**Finding the share of As replaced by P that gives As (R-3m) the right density**

To settle which share of As replaced by P yields a density of 5.6 g/cm³ for As (R-3m), within 0.1 g/cm³, a series of r2SCAN+D3(BJ) calculations was run in VASP 6.6.1. Because runs can only be performed at 0, 25, 50, 75 and 100 %, the question comes down to choosing among these settings.

The first run, at 50 %, gives 4.7 g/cm³. That is too low, but a single run does not reveal which way to go, so a second run follows at 0 %. It gives 5.8 g/cm³.

With the target caught between 0 % and 50 %, a run at 25 % is the natural next step. It yields 5.2 g/cm³. No available setting delivers the target of 5.6 g/cm³ within the tolerance. It lies between the results of the neighbouring settings 0 % and 25 %, of which 0 % is closer at 5.8 g/cm³. Drawing a straight line between those two results suggests the target would be met at around 8 %.

Gathered in one place, the runs look like this, listed from first to last.

```
share replaced (%)	density (g/cm³)
50	4.7
0	5.8
25	5.2
```